We calculate the Debye temperature of 11 crystals that contain copper one after the other with EAM in LAMMPS 22 Jul 2025, until a value lies within 5.0 K of 307.7 K.

Earlier calculations give the volume per atom of each candidate, listed below.

| candidate | volume per atom (Å³) |
|---|---|
| NiCu2Ag (R3m) | 13.35 |
| CuAg (Pmmn) | 14.93 |
| TaAl10Cu (R-3) | 16.43 |
| CuAg (P2_1/m) | 14.53 |
| Co3NiCu5Pt (P4mm) | 11.68 |
| CoNi6Cu (P4/mmm) | 11.04 |
| CoCu3 (C2/m) | 11.65 |
| CoNiCuPt (Pmmm) | 11.71 |
| Cu5Ag (P4/mmm) | 13.03 |
| Cu3Au (Cu3Au type) | 13.18 |
| CoCuAg2 (P2/m) | 14.60 |

Within crystals that contain copper, earlier results link a larger volume per atom to a lower Debye temperature in most cases. Candidates are chosen with this in mind. For Co3NiCu5Pt, the first candidate, the Debye temperature comes out at 348.0 K. Since the value is above the target, the next candidate has a larger volume per atom: Cu5Ag at 13.03 Å³, giving 253.9 K. Joining the last two results by a straight line gives a volume per atom of roughly 12.26 Å³. Among those left, CoNiCuPt is nearest at 11.71 Å³. It yields 309.3 K. This value matches the target of 307.7 K within the tolerance, so the search ends with this crystal.